Matching a wanted effective hole mass within a set of crystals of three elements

The target is an effective hole mass of 0.51 mₑ, within 0.05 mₑ, and the candidates are 11 crystals of three elements. Calculations with rVV10 in VASP are run for one of them at a time. The geometry of each crystal comes from an earlier relaxation with PBEsol. Earlier calculations give the band gap of each candidate, as listed below.

```
candidate,structure,band gap (eV)
MgSc2S4,spinel,1.52
MgSc2Se4,spinel,1.01
MgSc2O4,spinel,3.87
NaBiS2,I4_1/amd,0.83
Si6Ge7Sn,R3,0.63
Sr2ZrO4,I4/mmm,3.29
Al3AsP2,Imm2,1.49
Al2SbAs,P-4m2,0.68
MgZnSe2,P6_3mc,1.46
B2PN,I-42d,2.51
YNbO4,P2/c,3.49
```

We are guided by earlier results for crystals of three elements, in which those with a larger band gap mostly show a larger effective hole mass.

Our first choice is MgZnSe2. The result is 0.31 mₑ. The result falls short of the target. Next comes MgSc2S4, with a larger band gap of 1.52 eV, and it gives 0.56 mₑ. So this is the crystal in question, and no further candidates need to be checked.